# In search of the right thickness of a film with (11-20) faces: the electron affinity of MgZnTe2 (P3m1)

At which thickness of a film with (11-20) faces does the electron affinity of MgZnTe2 (P3m1) come to 2.9 eV, within 0.1 eV? I tried to answer this with PBE calculations in SIESTA. I could only run the calculations at 4.5, 6.7, 8.9 and 11.2 Å, so the answer has to come from those settings.

At 4.5 Å, the result is 2.6 eV.

Because I had started at an extreme setting and fallen short, there was only one direction left to go. I moved to 8.9 Å and obtained 3.1 eV.

The target lies between the results at 4.5 Å and 8.9 Å, so I tried 6.7 Å, which lies between them. It gives 2.9 eV.

That result lies within the tolerance, so three runs were all it took.

The following table collects each of the runs mentioned so far, from first to last.

```
thickness (Å)	electron affinity (eV)
4.5	2.6
8.9	3.1
6.7	2.9
```